The aim here is to find the pressure at which TiRu (CsCl type) attains a change in volume per atom of -0.65 %, to within 0.09 %. The answer comes from calculations with r2SCAN, run in GPAW. Calculations are available only at the following settings: 1.5, 3, 4.5 and 6 GPa.

An initial run is made at 3 GPa, and it gives -1.27 %.

Because the value is below the target and its trend is not yet known, the next run is placed at 4.5 GPa. It gives -1.87 %.

The two latest results, joined by a straight line, suggest about 1.5 GPa. At 1.5 GPa, the closest available value, the calculation gives -0.65 %.

This meets the target within the tolerance, and three runs were needed in all.